We want to find, among 9 crystals that contain silicon, one with a minimum direct gap of 3.2 eV give or take 0.1 eV. Each candidate is calculated in turn using VASP with mBJ. Before these calculations, the crystal structures had been relaxed with PBE. For every candidate the mean atomic mass is known in advance, as shown here.

| candidate | mean atomic mass (u) |
|---|---|
| Si3Sn (R3m) | 50.7 |
| SiSnSe4 (Fmm2) | 77.1 |
| Si2Ge (Cm) | 42.9 |
| Si2PbN4 (I-42d) | 45.6 |
| Bi2SiO5 (Cmc2_1) | 65.8 |
| Zn4SiGe3N8 (P1) | 38.7 |
| SiGeO4 (P2) | 27.5 |
| SiSn2CO8 (C2) | 33.8 |
| SnSiO4 (P-42_1m) | 35.1 |

In earlier results for crystals that contain silicon, the minimum direct gap was mostly smaller where the mean atomic mass was higher. We use that to pick the next candidate. We start with Zn4SiGe3N8, which gives 2.9 eV. We need to go up, so we try SnSiO4, whose mean atomic mass of 35.1 u is lower. The calculation gives 3.2 eV. This crystal meets the target within the tolerance. The search took two runs in total.